Question: at which biaxial strain in the (0001) plane does the density of BeTe (wurtzite) reach 5.09 g/cm³, within 0.02 g/cm³? Calculations with PBE in VASP 6.6.1 are used to answer it. Runs are available only at -3.6, -2.4, -1.2 and 0 %.

The first run, at 0 %, gives 4.98 g/cm³. So far the value is too low, and stretching a crystal usually lowers its density. On that basis -2.4 % is next. Outcome: 5.19 g/cm³. A straight line through the last two runs reaches the target at about -1.3 %. The nearest available setting is -1.2 %, which gives 5.09 g/cm³. The result meets the target (5.09 g/cm³) within tolerance. Search complete.